The search concerned 11 crystals of space group P4/nmm. A formation energy of -0.77 eV/atom, with a tolerance of 0.09 eV/atom, was to be found, and the candidates were calculated one at a time at the PBE+U level with VASP. The mean atomic mass, already known for each candidate, is listed in the following table.

| candidate | mean atomic mass (u) |
|---|---|
| CrCu2GeO5 | 36.86 |
| LiLaMnO4 | 37.83 |
| CsRbCo2F8 | 40.69 |
| LiLuCrO4 | 42.56 |
| Na2MnSiO5 | 23.22 |
| GdPt3Si | 154.12 |
| Mn2AgBiO4 | 61.34 |
| GdInSe2O | 89.20 |
| Ba2CrO3F | 56.24 |
| CsKV2F8 | 35.49 |
| GdRhSb2 | 125.92 |

In earlier results for crystals of space group P4/nmm, candidates with a higher mean atomic mass mostly showed a higher formation energy as well. The search is directed accordingly.

The calculations began with LiLaMnO4, whose formation energy came out as -2.67 eV/atom. The value falls short of the target. Accordingly, GdRhSb2, whose mean atomic mass is higher at 125.92 u, was calculated next and yielded -0.77 eV/atom. The target of -0.77 eV/atom is thus met within the tolerance, and the search is concluded after two runs.